Matching a set minimum direct gap among crystals of space group P-6m2

The question is which of 14 crystals of space group P-6m2 reaches a minimum direct gap of 3.561 eV, within 0.100 eV. Candidates are calculated one after another using r2SCAN in the unnamed plane-wave code.

Known mean nearest-neighbour distance of the candidates, taken from earlier calculations:

| candidate | mean nearest-neighbour distance (Å) |
|---|---|
| ScAlN2 | 2.03 |
| Y2BeAs2Te | 2.51 |
| GeSnO4 | 1.77 |
| BaP | 2.83 |
| CaZnO2 | 2.17 |
| BaSb | 3.28 |
| GaAlN2 | 1.91 |
| SiGe3 | 2.41 |
| Ca3SiTe | 3.11 |
| BaAs | 3.00 |
| NaBiS2 | 2.65 |
| Na6BiSb | 3.13 |
| SnSiO4 | 1.68 |
| Mg2BrCl3 | 2.45 |

Guide for the choice: in earlier results for crystals of space group P-6m2, mean nearest-neighbour distance and minimum direct gap mostly move in opposite directions, a larger mean nearest-neighbour distance with a smaller minimum direct gap. The first candidate is GeSnO4. Its minimum direct gap comes out as 2.859 eV. That is below the target, so the next candidate should have a smaller mean nearest-neighbour distance: SnSiO4, whose mean nearest-neighbour distance is 1.68 Å. It gives 3.563 eV. Close enough to 3.561 eV, so this crystal is the one looked for.